### Finding the strain along [11-20] under uniaxial stress that gives TiS (NiAs type) the wanted volume per atom

For TiS (NiAs type), we search for the strain along [11-20] under uniaxial stress that gives a volume per atom of 14.71 Å³ within 0.02 Å³, calculating each setting with vdW-DF-C09 in SIESTA 5.4.2. Keep in mind that calculations are available only at -1.5, 0, +1.5 and +3 %, so the answer has to be one of these settings.

The calculation at 0 % comes out at 14.51 Å³. So far the result is too low. Recall that stretching a crystal usually gives it more volume. Following that, we try +1.5 % next and obtain 14.61 Å³. From the last two runs, a linear estimate gives roughly +3.0 %. The closest available choice is +3 %, where we find 14.71 Å³. That is within the tolerance, which ends the search after three runs.

The following table gathers every run from the steps above, in the order they were made.

| strain (%) | volume per atom (Å³) |
|---|---|
| 0 | 14.51 |
| 1.5 | 14.61 |
| 3 | 14.71 |